The objective was a band gap of 0.9 eV, within 0.1 eV, from one of 10 crystals that contain indium. Candidates were calculated one after another in VASP 6.6.1 with LAK. The crystal structures had been relaxed with r2SCAN beforehand. For all candidates, the mean atomic mass was available beforehand, as listed below.

\begin{tabular}{lr}
\hline
candidate & mean atomic mass (u) \\
\hline
Sr2AlInSn2 (P6\_3mc) & 92.4 \\
Al5InP6 (P3m1) & 36.3 \\
Ba3In2S3O3 (Imm2) & 71.4 \\
GaIn4As5 (R3m) & 90.4 \\
In4GeBi2Te (I-42m) & 134.7 \\
InCuAg (P-6m2) & 95.4 \\
In3As2P (Imm2) & 87.5 \\
AlIn4N5 (R3m) & 55.6 \\
In4CuAu (P4/mmm) & 120.0 \\
In5SbAs3P (Cm) & 95.2 \\
\hline
\end{tabular}

Earlier results for crystals that contain indium showed that those with a higher mean atomic mass mostly had a smaller band gap. This trend was used to choose the next candidate.

A first calculation for GaIn4As5 returned 0.4 eV.

The value was below the target. Ba3In2S3O3 followed, with a lower mean atomic mass of 71.4 u, and yielded 1.2 eV.

A straight-line estimate through the two latest results pointed to a mean atomic mass near 78.5 u. Among the candidates left, In3As2P (87.5 u) was closest. Its result was 0.9 eV.

This crystal fulfilled the target, 0.9 eV, and the search ended after three runs.